Task: among 13 crystals that contain germanium, find one whose estimated Vickers hardness is 4.00 GPa, within 0.70 GPa. Candidates are computed one after another. We use GFN1-xTB in tblite.

From earlier calculations we have the following bulk moduli.

```
candidate        bulk modulus (GPa)
Si5Ge8Sn3 (Cm)                 72.8
SiGeC6 (P-4m2)                302.8
Si6Ge5Sn (Cm)                  76.0
Si7Ge4Sn3 (Cm)                 75.1
Si4GeC5 (Cm)                  196.6
Ge3Sn (Fmm2)                   64.6
SiGe2Sn3 (Cm)                  66.2
Si3Ge4Sn3 (R3m)                64.2
Ge7Sn5 (R3)                    67.0
GeC (P6_3mc)                  159.7
GeSn (P-3m1)                   54.7
Si6Ge5Sn (P31m)                77.2
SiGe (P-3m1)                   78.1
```

Among crystals that contain germanium, a higher bulk modulus mostly goes with a higher estimated Vickers hardness. Earlier results show this. We use it to pick the next candidate.

We start with Si4GeC5. The result is 19.87 GPa. The value is too high. We choose Ge3Sn, whose bulk modulus is lower, at 64.6 GPa. It returns 3.00 GPa. A straight line through the last two results puts the target at a bulk modulus of about 72.4 GPa. Among those left, Si5Ge8Sn3 comes nearest, at 72.8 GPa. It gives 4.89 GPa. This is too high. So a crystal with a lower bulk modulus comes next. That is SiGe2Sn3, with a bulk modulus of 66.2 GPa. It gives 3.21 GPa. The value falls short of the target. We pick a higher bulk modulus. Ge7Sn5 has 67.0 GPa and yields 3.52 GPa. This crystal is the one we were looking for. The search ends.